In search of the right biaxial strain in the (0001) plane: the mean nearest-neighbour distance of MgZn3Cd3Se7 (R3m)

Using PBEsol in VASP, I looked for the biaxial strain in the (0001) plane at which the mean nearest-neighbour distance of MgZn3Cd3Se7 (R3m) equals 2.5129 Å to within 0.0010 Å. The settings available to me were limited to 0, +1.5, +3 and +4.5 %.

My first run, at 0 %, gives 2.5029 Å. So far the value was too low. It is well established that stretching a crystal usually moves its atoms apart, so the next setting to try was +1.5 %, and it gave 2.5135 Å. That result lies within the tolerance, so two runs were all it took. An interpolation between the runs suggests that exactly 2.5129 Å is reached near +1.42 %.